## Which biaxial strain in the (0001) plane gives BP (wurtzite) the wanted volume per atom

Goal: find the biaxial strain in the (0001) plane at which the volume per atom of BP (wurtzite) reaches 11.22 Å³, within 0.02 Å³. Calculations with LDA in CP2K 2026.2 are used to answer this. Available settings for the runs: -1, -0.5, 0, +0.5 and +1 %, and no others.

At +1 %, the first calculation returns 11.54 Å³.

Current result is too high, and stretching a crystal usually gives it more volume. That points to 0 %, which comes out at 11.32 Å³.

The target should fall at about -0.45 %, going by a straight line through the last two runs. -0.5 % is the nearest available choice and gives 11.21 Å³.

That is within tolerance, so the search stops here.

Below is the full list of runs, kept in the order in which they were done.

| strain (%) | volume per atom (Å³) |
|---|---|
| 1 | 11.54 |
| 0 | 11.32 |
| -0.5 | 11.21 |